We need the biaxial strain in the (001) plane that brings the volume per atom of ZrHfNb2O8 (Pmm2) to 10.65 Å³, within 0.02 Å³. Runs are made with PET-MAD-S 1.6 in UPET 0.3.1. Results can be obtained only for -1, -0.5, 0, +0.5 and +1 %.

Start at 0 %. Result: 10.81 Å³. Current result: too high. From physics, stretching a crystal usually gives it more volume. So the search moves to -0.5 %. Result: 10.73 Å³. A linear estimate puts the target near -1.00 %. The run at -1 %, the nearest available, gives 10.65 Å³. This is within the tolerance. The search ends after three runs.